### Selection of a crystal by maximum zone-centre phonon frequency without LO shift from crystals that contain tungsten

Which of 10 crystals that contain tungsten has a maximum zone-centre phonon frequency without LO shift of 430.8 cm⁻¹, within 4.0 cm⁻¹? The maximum zone-centre phonon frequency without LO shift is calculated with r2SCAN+D3(BJ)-ATM in the unnamed plane-wave code, one candidate at a time.

Candidates, with their mean atomic mass as already known:

```json
[
  {"candidate": "WTeSe (P6_3mc)", "mean atomic mass (u)": 130.14},
  {"candidate": "WMoSeS3 (P3m1)", "mean atomic mass (u)": 75.82},
  {"candidate": "WMoSe4 (P-6m2)", "mean atomic mass (u)": 99.28},
  {"candidate": "W3SeS5 (Cm)", "mean atomic mass (u)": 87.87},
  {"candidate": "WSeS (Pm)", "mean atomic mass (u)": 98.29},
  {"candidate": "WS2 (P6_3/mmc)", "mean atomic mass (u)": 82.65},
  {"candidate": "WMo3S8 (Cm)", "mean atomic mass (u)": 60.68},
  {"candidate": "WMoSe4 (Pmmn)", "mean atomic mass (u)": 99.28},
  {"candidate": "WMoSe2S2 (P-6m2)", "mean atomic mass (u)": 83.64},
  {"candidate": "NbWS4 (P-6m2)", "mean atomic mass (u)": 67.50}
]
```

The search is guided by earlier results for crystals that contain tungsten, in which a higher mean atomic mass mostly came with a lower maximum zone-centre phonon frequency without LO shift.

The first candidate is WMoSeS3. Its maximum zone-centre phonon frequency without LO shift comes out as 448.3 cm⁻¹. Since the value is above the target, the search moves to a higher mean atomic mass. WS2, at 82.65 u, yields 442.6 cm⁻¹. A straight line through the last two results puts the target at a mean atomic mass of about 96.79 u. Of the remaining candidates, WSeS comes nearest (98.29 u) and gives 424.5 cm⁻¹. By a linear estimate, the target corresponds to a mean atomic mass of about 92.85 u. Among the remaining crystals, W3SeS5 at 87.87 u is closest. It gives 430.4 cm⁻¹. With this result inside the tolerance, the crystal is identified and the search is complete after four runs.